Search over biaxial strain in the (100) plane for a set minimum direct gap in Ba4ZrTiSn2O12 (I4/mmm)

The aim is to find the biaxial strain in the (100) plane at which the minimum direct gap of Ba4ZrTiSn2O12 (I4/mmm) reaches 3.48 eV, to within 0.02 eV. Calculations with r2SCANh in VASP are used for this. The crystal structures had been relaxed beforehand with PBEsol. The choice of setting is confined to -1, 0, +1 and +2 %.

First run: 3.68 eV at 0 %. This lies above the target, and one point gives no direction. A second run at +2 % returns 3.27 eV. A linear estimate from the last two runs puts the target near +1.0 %. The closest setting available, +1 %, gives 3.48 eV. The result is close enough to the target, and no further runs are needed.